### Crystals of space group Pmmm that contain sulfur: screening by lattice parameter a

Using PET-OMat-S in UPET 0.3.1, candidates from 13 crystals of space group Pmmm that contain sulfur are calculated one after the other until one has a lattice parameter a within 0.0400 Å of 4.0714 Å.

Already available for every candidate is the mean atomic mass, listed here.

| candidate | mean atomic mass (u) |
|---|---|
| Ge4TeSe2S | 76.0 |
| ZnSnS2 | 62.1 |
| PbSnS2 | 97.5 |
| NiS3 | 38.7 |
| Pb4SeS3 | 125.5 |
| Ta2NbVS8 | 63.5 |
| Pb2TeS | 143.5 |
| Pb4TeSe2S | 143.3 |
| Sn2Pb2TeSe2S | 121.2 |
| Cd2Sn2TeS3 | 85.8 |
| Sn8Te7S | 117.2 |
| Ge2Sn2TeS3 | 75.8 |
| Sn4TeSe2S | 99.1 |

Guiding the choice: in earlier results for crystals of space group Pmmm that contain sulfur, those with a higher mean atomic mass mostly had a larger lattice parameter a.

1. Starting with Pb4TeSe2S, the result is 4.4028 Å.
2. Above target, so the next pick is Sn8Te7S, whose mean atomic mass, 117.2 u, is lower. Result: 4.4879 Å.
3. This goes the wrong way, with Sn8Te7S further from the target than the previous candidate. More than mean atomic mass matters here, and the search carries on. With the value too high, Ge4TeSe2S comes next for its lower mean atomic mass of 76.0 u, and it gives 4.0200 Å.
4. Below target, so the next pick is Cd2Sn2TeS3, whose mean atomic mass, 85.8 u, is higher. Result: 4.0819 Å.

Found it. This crystal meets the tolerance after four runs.